Among 9 crystals of space group P6_3/mmc, one with a maximum zone-centre phonon frequency without LO shift of 162 cm⁻¹ (tolerance 10 cm⁻¹) is sought. Candidates are calculated one after the other with PBEsol in Quantum ESPRESSO. Earlier calculations provide the bulk modulus for every candidate, as summarised below.

```
candidate  bulk modulus (GPa)
Cu3Ir                     216
BaNa2                       9
NaNbS2                     83
Ag                        121
GaHgO2                    130
Na3As                      23
KHgAs                      30
LiTaSe2                    76
LiTaTe2                    57
```

Since earlier results for crystals of space group P6_3/mmc show that a higher bulk modulus mostly goes with a higher maximum zone-centre phonon frequency without LO shift, the bulk modulus serves as a guide in this search.

The search begins with Ag. Its calculated maximum zone-centre phonon frequency without LO shift is 176 cm⁻¹.

This is too high, so a crystal with a lower bulk modulus is next: NaNbS2, whose bulk modulus is 83 GPa. It gives 420 cm⁻¹.

This does not follow the rule of thumb: NaNbS2 takes the result away from the target. Other factors besides the bulk modulus play a part, and the search goes on. To bring the value down, we go to a lower bulk modulus. The candidate BaNa2, at 9 GPa, gives 157 cm⁻¹.

The search is complete after three runs, with this crystal as the result.